# How share of Bi replaced by Pb controls the lattice parameter a of Bi (R-3m)

Goal of this search: a lattice parameter a of 4.534 Å for Bi (R-3m), with a tolerance of 0.003 Å. The setting varied is share of Bi replaced by Pb. Calculations use r2SCAN+rVV10 in VASP. For this search, the available settings are 0, 3.12, 6.25 and 12.5 %. Values in between cannot be calculated.

At 12.5 %, the first run gives 4.481 Å.
At the end of the range, the first run gave a value that is too low. That leaves settings on one side only. Next is 3.12 %, which gives 4.511 Å.
The change helped, but the target is not reached yet. Next is 0 %, further along. It gives 4.532 Å.
It meets the tolerance. In total the search took three runs.